Protocol: the pressure needed for a target lattice parameter a of CdPbS2 (I4/mcm)

I want to find the pressure at which CdPbS2 (I4/mcm) has a lattice parameter a of 7.105 Å, within 0.010 Å. For this, I run r2SCAN calculations in the unnamed code. The protocol allows runs at 0, 1.5, 3, 4.5 and 6 GPa and at no other settings.

At 1.5 GPa, the first calculation yields 7.215 Å.

The result so far is too high. Since pressure usually shortens the lattice parameters, I move to 4.5 GPa, which gives 7.107 Å.

This is within the tolerance, so I stop here.